Here the question is at which biaxial strain in the (10-10) plane the volume per atom of GaInFe2O6 (P-3m1) comes to 11.50 Å³ (within 0.03 Å³). Calculations with PBE in VASP provide the answer. Runs are available at -1.5, -0.75, 0, +0.75 and +1.5 % and at no other settings.

The first run, at 0 %, gives 11.42 Å³. The value so far is too low. Since stretching a crystal usually gives it more volume, the next run moved to +0.75 %, which gave 11.50 Å³. The result falls within the tolerance, so this setting is the one we keep.